# Tuning the mean nearest-neighbour distance of Sn (I4_1/amd) by pressure

This entry determines the pressure at which the mean nearest-neighbour distance of Sn (I4_1/amd) reaches 2.993 Å, within 0.003 Å, using r2SCAN calculations in VASP. Runs exist for 0, 1.5, 3 and 4.5 GPa only.

Starting at 0 GPa yields 3.042 Å.
It is known that pressure usually brings the atoms closer together. With the current value too high, the next run uses 1.5 GPa and yields 3.016 Å.
A straight line through the last two runs reaches the target at about 2.8 GPa. The nearest available setting is 3 GPa, which gives 2.994 Å.
At 3 GPa, with 2.994 Å, the target of 2.993 Å is met. The search took three runs.